At what biaxial strain in the (010) plane does the in-plane stress of ZrHfO4 (C2/m) reach −1.9 GPa, within 0.4 GPa? We answer this with PBE calculations in GPAW. Calculations can only be run at the following settings: -1, -0.5, +0.5 and +1 %.

Starting at +1 %, we obtain 3.9 GPa. Because more stretching needs more tensile stress, a result that is too high calls for a move towards −0.5 %. That run gives −2.0 GPa.

That meets the tolerance, and the search finishes after two runs. By interpolation, the value −1.9 GPa itself lies at about −0.475 %.